Goal: find among 17 crystals that contain tantalum a crystal whose transverse speed of sound is 1.74 km/s, within 0.08 km/s. Each candidate was calculated separately with PET-OMAD-S in UPET 0.3.1. Values of volume per atom for all candidates were available from earlier calculations:

```
candidate     structure  volume per atom (Å³)
TaAl2W5           P-4m2                15.490
Ta3NbC4          P4/mmm                10.963
Sc3Ta3AlGaN2       Amm2                15.229
TaP              I4_1md                15.448
Ta3AlC            Pm-3m                15.229
TaNb2WC2           P3m1                13.348
Ta5NbRu6           C2/m                15.489
TaNbSe3              Pm                19.515
TaW3N4             Amm2                10.248
Ta2Nb2VN5         P-6m2                10.242
Ta6VC7             Immm                10.673
TaNbN              P3m1                13.236
HfTa3CN3          Pm-3m                10.764
TaSi3Ge2C2           Cm                14.170
Ta2Mo              Fmmm                16.802
TiTaNbCN2            Pm                11.103
TaNbB2             Amm2                11.175
```

Among crystals that contain tantalum, a larger volume per atom had mostly gone with a lower transverse speed of sound in earlier results, and we chose candidates accordingly.

A first calculation for TaNbN gave 2.71 km/s. The value was above the target. We moved to a larger volume per atom and took Ta2Mo (16.802 Å³), which gave 1.72 km/s. So this was the crystal in question, found after two runs.